To find a crystal with an elastic constant C12 of 102.83 GPa, within 3.00 GPa, among 9 crystals of space group R3m, we calculate the elastic constant C12 of the candidates one by one, with PBEsol in VASP 6.6.1.

For each candidate the mean nearest-neighbour distance is known from earlier calculations, and the values are as follows.

```
candidate	mean nearest-neighbour distance (Å)
Al3InSb4	2.6844
AgAuI2	2.7675
Al3InAs4	2.4747
MgSiN2	1.7850
Al4SbAs3	2.4821
InAsO3	1.8753
Al3InP4	2.3826
MgCd3Se3S	2.5709
CdTe	2.8110
```

In earlier results for crystals of space group R3m, the mean nearest-neighbour distance and the elastic constant C12 mostly move in opposite directions: a larger mean nearest-neighbour distance tends to come with a lower elastic constant C12. This informs which candidate we take. The search begins with AgAuI2, whose elastic constant C12 turns out to be 37.09 GPa. We are below the target, so we move to a smaller mean nearest-neighbour distance and take InAsO3 (1.8753 Å). The result is 104.80 GPa. So this is the crystal in question, and no further candidates need to be checked.